At which biaxial strain in the (100) plane does HfTiSi2 (P2_1/m) have a density of 7.32 g/cm³? A deviation of up to 0.02 g/cm³ is accepted. The search uses MACE-MPA-0 calculations run in MACE 0.3.16. No runs can be made at settings other than 0, +1, +2 and +3 %.

Run 1: +1 %. Result: 7.22 g/cm³.

The last result was too low. It follows from physics that stretching a crystal usually lowers its density. The search accordingly proceeds to 0 %. The run gives 7.32 g/cm³.

The target of 7.32 g/cm³ is met within the tolerance. The search stops here.